# Finding a crystal with the wanted band gap among crystals that contain indium

Using PBEsol in CP2K, we go through 10 crystals that contain indium one by one, looking for a band gap of 3.12 eV within 0.10 eV. We took structures that had already been relaxed with r2SCAN. We already have the mean atomic mass for all candidates, as listed below.

```
candidate,mean atomic mass (u)
InCuW2O8 (C2/c),56.2
Ga3In2P5 (R3m),59.4
In2Ag3Au (Pm),125.0
In2Os2O7 (Fd-3m),65.6
InCuSe2 (I-42d),84.1
InAsO4 (P3_121),42.3
InPO4 (P3_121),35.0
InRuPb (Imma),141.0
K2In2TeSO2 (Pmm2),62.4
InSbO4 (P3_121),50.1
```

In earlier results for crystals that contain indium, the ones whose mean atomic mass is higher mostly have a band gap that is smaller, so the mean atomic mass is a useful guide here.

To start, we calculate InCuW2O8 and get 0.68 eV.

Too low a value calls for a lower mean atomic mass. The candidate InPO4, with 35.0 u, is calculated next and gives 3.07 eV.

That fits the target of 3.12 eV, so this crystal is the answer.